Finding the biaxial strain in the (001) plane that gives AlBN2 (Cm) a target in-plane stress

This search asks at which biaxial strain in the (001) plane the in-plane stress of AlBN2 (Cm) reaches 2.619 GPa, within 0.500 GPa. rev-vdW-DF2 calculations in VASP answer it. A run is possible at -1, -0.5, +0.5 and +1 %, and at no setting in between or beyond.

We start at +1 % and obtain 4.998 GPa.

Because the value is too high and more stretching needs more tensile stress, the search chooses -0.5 % next. That run returns -2.660 GPa.

From a linear estimate through the last two points, the target lies near +0.53 %. We take +0.5 %, the nearest setting, and get 2.551 GPa.

This lies within the tolerance, so the search stops.